This part concerns RuMo (WC type). Using PBEsol calculations in VASP 6.6.1, I search for the biaxial strain in the (0001) plane at which its Fermi velocity is 4.658 ×10⁵ m/s, give or take 0.030 ×10⁵ m/s. I have set up calculations at -0.8, 0, +0.8 and +1.6 % only. Settings between these values are not possible.

My first calculation was at 0 %. The result is 5.115 ×10⁵ m/s. That is too high, but from one run I cannot yet say which way the setting should change. A second run at +0.8 % gives 4.881 ×10⁵ m/s. A straight line through the last two runs reaches the target at about +1.56 %. The nearest available setting is +1.6 %, which gives 4.657 ×10⁵ m/s. This meets the target within the tolerance, so I concluded the search after three runs.